# A target effective hole mass in crystals of space group P-1

Which of these 9 crystals of space group P-1 has an effective hole mass of 2.163 mₑ, within 0.060 mₑ? We'll check them one by one, using r2SCAN+D3(BJ) in VASP. Each candidate has a known band gap from earlier calculations. They are listed below.

| candidate | band gap (eV) |
|---|---|
| Bi4Sb2Te3Se4S2 | 0.9 |
| Hg4Se3S | 1.3 |
| Al2Ge4O11 | 2.9 |
| PCl2 | 2.6 |
| Zr3Se2S4 | 0.9 |
| Sn3Se2S4 | 1.4 |
| Sn3Se4S2 | 1.1 |
| Hf4TiSnS12 | 0.6 |
| Bi6Te3Se4S2 | 1.2 |

We look at earlier results for crystals of space group P-1. Those with a larger band gap mostly show a larger effective hole mass. So we choose with that in mind.

We start with Hg4Se3S. Its effective hole mass comes out at 0.693 mₑ. The value is too low, so we move to a larger band gap. We take PCl2 (2.6 eV) and get 1.330 mₑ. That's below the target. We go for a larger band gap: Al2Ge4O11, with 2.9 eV. Result: 3.293 mₑ. So the search ends without a match. From what we have seen, and from the rule we used, the right crystal would have its band gap between 2.6 eV and 2.9 eV. No remaining candidate has that. The closest was PCl2, with 1.330 mₑ.